At which pressure does the density of InB7P8 (Pmm2) come to 2.886 g/cm³? The tolerance is 0.020 g/cm³. Runs are done with PBE+D3(BJ) in VASP. The choice is limited to 0, 1.5, 3 and 6 GPa. Runs at other settings are not possible.

The search starts at 0 GPa, which gives 2.767 g/cm³. Current value: too low. Since pressure raises the density, the search moves toward 1.5 GPa. The run at 1.5 GPa gives 2.887 g/cm³. This lies within the tolerance. The search ends. An interpolated estimate for exactly 2.886 g/cm³: about 1.49 GPa.